Searching over the pressure for a wanted product of resistivity and mean free path of ZrC (rock salt)

At which pressure does the product of resistivity and mean free path of ZrC (rock salt) reach 28.98 ×10⁻¹⁶ Ω m²? We allow a tolerance of 0.10 ×10⁻¹⁶ Ω m² and find the answer with PBEsol calculations in VASP. The settings available to us are limited to 0, 5, 10, 15 and 20 GPa, so the search has to stay within these values.

We begin at 0 GPa. This first run gives 30.59 ×10⁻¹⁶ Ω m². With 10 GPa, the next run gives 29.75 ×10⁻¹⁶ Ω m². We chose this setting because the first run, made at one end of the range, gave a value that was too high, which leaves only the settings on one side. A linear estimate from the last two runs puts the target at about 19.2 GPa. The nearest setting we can use is 20 GPa, which gives 28.39 ×10⁻¹⁶ Ω m². A straight line through the last two runs reaches the target at about 15.7 GPa. The nearest setting available is 15 GPa, and it gives 28.96 ×10⁻¹⁶ Ω m². That result lies within the tolerance, and we can stop here. The search took four runs.